At what strain along [0001] under uniaxial stress does the uniaxial stress of GaAlP2 (P3m1) come to -2.05 GPa, within 0.20 GPa? This is settled by calculations with GFN1-xTB in tblite. Runs could be performed at -1.6, -0.8, +0.8 and +1.6 % and at no other settings.

Starting at +0.8 %, the result is 1.04 GPa. The value so far is too high. Since more stretching needs more tensile stress, the next setting is -1.6 %, which gives -2.04 GPa. The result meets the target of -2.05 GPa within the tolerance, so the search stops here.